## A target minimum direct gap among crystals that contain indium

Goal: a minimum direct gap of 1.93 eV (tolerance 0.04 eV) among 11 crystals that contain indium. Method: MS2 in VASP 6.6.1, one candidate per run. All structures used here had first been relaxed with PBEsol. I list the candidates with their mean atomic mass, which was available before the search.

| candidate | structure | mean atomic mass (u) |
|---|---|---|
| Sc2In2BN5 | Cm | 40.04 |
| Sc2GaIn2N5 | Cm | 45.93 |
| GaInS3 | R32 | 56.14 |
| Sc4InN5 | I4/m | 36.47 |
| AlGaInP3 | Imm2 | 50.74 |
| InAlSb2 | R3m | 96.33 |
| AlGaInSb3 | Imm2 | 96.13 |
| AlGaInAs3 | Imm2 | 72.72 |
| Al2GaInN4 | R3m | 36.82 |
| YInN2 | I4_1/amd | 57.94 |
| InGaZnO4 | R3m | 44.85 |

Earlier results for crystals that contain indium link the two properties: a higher mean atomic mass mostly means a smaller minimum direct gap. I pick the candidate accordingly. I started with InAlSb2 and obtained 0.85 eV. Since the value falls short of the target, I took AlGaInP3, whose mean atomic mass is lower at 50.74 u. The result was 1.94 eV. With this result inside the tolerance, I have found the crystal, after two runs.